We want to find, among 10 crystals of space group Cm, one whose mean nearest-neighbour distance is 2.581 Å to within 0.010 Å. Each candidate is calculated in turn with PBE+D3 in CP2K.

Each candidate's mean atomic mass is known in advance, as shown in the following table.

```
candidate      mean atomic mass (u)
Al2GaBAs4                     54.27
Ge7C                          65.05
Al7InSb4As2P2                 62.66
Ga2BSbAs2                     70.31
In3AsP2                       80.22
InBi2SbS6                     84.69
Al2SbAs2P                     59.42
AlBP2                         24.93
GaGeSn2                       94.94
Al4SbAs2P                     51.31
```

For crystals of space group Cm, earlier results suggest that the mean atomic mass and the mean nearest-neighbour distance mostly rise together, so those with a higher mean atomic mass tend to have a larger mean nearest-neighbour distance. This guides the choice.

For Al7InSb4As2P2, the first candidate, the calculation yields 2.499 Å. Because the result is too low, we choose Ga2BSbAs2 next, whose mean atomic mass of 70.31 u is higher. Its value is 2.274 Å. For Ga2BSbAs2 the result went away from the target despite its mean atomic mass, a reminder that the rule of thumb is only rough. The search continues. Because the result is too low, we choose GaGeSn2 next, whose mean atomic mass of 94.94 u is higher. Its value is 2.769 Å. A straight line through the last two results puts the target at a mean atomic mass of about 85.59 u. Of the remaining candidates, InBi2SbS6 comes nearest with 84.69 u, and it gives 2.592 Å. Fitting a straight line through the two most recent results gives a mean atomic mass of about 84.05 u, and the nearest remaining candidate, In3AsP2 at 80.22 u, yields 2.584 Å. This crystal meets the tolerance, and the search closes after five runs.